I want to know at which strain along [100] under uniaxial stress the mean nearest-neighbour distance of FeNiP4 (P2/m) reaches 2.2049 Å, within 0.0005 Å. I answer this with PBEsol calculations in the unnamed plane-wave code. The available runs cover -1, -0.5, 0, +0.5 and +1 % and nothing in between.

My first calculation is at +1 %. It gives 2.2125 Å. At this point the value was too high, and it is known that stretching a crystal usually moves its atoms apart. Following that, I tried 0 %, which gave 2.2073 Å.

From a straight line through the last two runs I expect the target near -0.46 %, so I go to -0.5 %, the closest available. The result is 2.2052 Å. That is within the tolerance, so I ended the search here after three runs.